The aim is to find the thickness of a film with (11-20) faces at which LiGaTe2 (R3m) has a band gap of 0.295 eV (tolerance 0.040 eV). Calculations were run with PBE in the unnamed code. The available settings are limited to 6.6, 11, 15.4 and 19.8 Å.

The search begins at 6.6 Å, which yields 1.125 eV. The first run used a setting at one end of the available range, and its value was too high. Only settings on one side therefore remain, and the next is 15.4 Å, which gives 0.437 eV. The direction was correct but the step too short. A run at 19.8 Å returns 0.276 eV. This meets the target within the tolerance, and the search finished after three runs.